**Finding a crystal with a set electron affinity among films that contain indium**

We searched 13 films that contain indium for an electron affinity of 3.66 eV within 0.06 eV, running WC in GPAW 26.7.0 on one candidate at a time. The geometries used here came from an earlier relaxation with PBEsol.

Values of band gap for all candidates were already available from earlier calculations:

<table>
<tr><th>candidate</th><th>crystal structure</th><th>film</th><th>band gap (eV)</th></tr>
<tr><td>In2AsN(11-20)</td><td>R3m</td><td>7.7 Å</td><td>0.36</td></tr>
<tr><td>InCu3O2(0001)</td><td>R-3m</td><td>13.0 Å</td><td>0.34</td></tr>
<tr><td>InCuSe2(110)</td><td>I-42d</td><td>8.2 Å</td><td>0.69</td></tr>
<tr><td>In3SbAsP(010)</td><td>Imm2</td><td>10.9 Å</td><td>0.55</td></tr>
<tr><td>GaIn2P3(010)</td><td>Imm2</td><td>12.1 Å</td><td>1.13</td></tr>
<tr><td>Ga2InP3(010)</td><td>Imm2</td><td>17.7 Å</td><td>0.79</td></tr>
<tr><td>GaIn2As2P(010)</td><td>Cm</td><td>4.2 Å</td><td>1.66</td></tr>
<tr><td>InTe(110)</td><td>C2/m</td><td>8.3 Å</td><td>0.40</td></tr>
<tr><td>InP(110)</td><td>zinc blende</td><td>14.5 Å</td><td>0.99</td></tr>
<tr><td>In2Tl3I5(110)</td><td>–</td><td>15 Å, In at the surface</td><td>0.90</td></tr>
<tr><td>InSb(110)</td><td>zinc blende</td><td>18.4 Å</td><td>0.39</td></tr>
<tr><td>YGa2InN4(010)</td><td>–</td><td>12 Å, Y at the surface</td><td>0.76</td></tr>
<tr><td>ScAlInN3(010)</td><td>Imm2</td><td>4.5 Å</td><td>1.33</td></tr>
</table>

In earlier results for films that contain indium, the electron affinity was mostly smaller when the band gap was larger. The candidates were chosen with this in mind. First, InTe(110) was calculated and gave 4.61 eV. The value exceeded the target, so we moved to a larger band gap and took ScAlInN3(010) (1.33 eV), which gave 3.09 eV. A straight line through the last two results put the target at a band gap of about 0.98 eV. Of those left, InP(110) came nearest, at 0.99 eV, and gave 4.18 eV. Following a straight line through the last two points to a band gap of about 1.15 eV, we chose GaIn2P3(010) (1.13 eV). The result was 3.95 eV. The search closed after four runs without a result. Judged by the values obtained and the rule guiding the search, the band gap sought lay between 1.13 eV and 1.33 eV. None of the candidates not yet computed fell within those limits. The closest value was 3.95 eV, for GaIn2P3(010).